# Selecting crystals that contain caesium by their mean nearest-neighbour distance: a worked example

Among 9 crystals that contain caesium, we look for a mean nearest-neighbour distance of 2.9729 Å with a tolerance of 0.0400 Å. The mean nearest-neighbour distance of each candidate is calculated with PBE+D3(BJ) in CP2K, one at a time.

The mean atomic mass is known for all candidates and is given below.

| candidate | structure | mean atomic mass (u) |
|---|---|---|
| CsSb4F13 | I-4 | 48.16 |
| Cs5RbF6 | P-3m1 | 72.00 |
| CsF | rock salt | 75.95 |
| CsAsH2O4 | P2_1 | 34.23 |
| Cs2InAgI6 | Fm-3m | 124.99 |
| CsPbBr3 | cubic perovskite | 115.96 |
| Cs6IBrO2 | P4/mmm | 103.63 |
| Cs2Pb2I3Cl3 | P-4m2 | 116.73 |
| Cs3TlCl6 | Fm-3m | 81.58 |

The choice is guided by earlier results for crystals that contain caesium. In these, the crystals with a higher mean atomic mass mostly also have a larger mean nearest-neighbour distance. Starting with CsSb4F13, we obtain 2.1165 Å. To raise the result, we choose a higher mean atomic mass. The candidate Cs6IBrO2 (103.63 u) gives 3.1705 Å. The result is above the target. The next choice is a crystal with a lower mean atomic mass: Cs3TlCl6, at 81.58 u. It gives 2.9749 Å. The result lies within the tolerance around the target, which makes this crystal the answer to the search.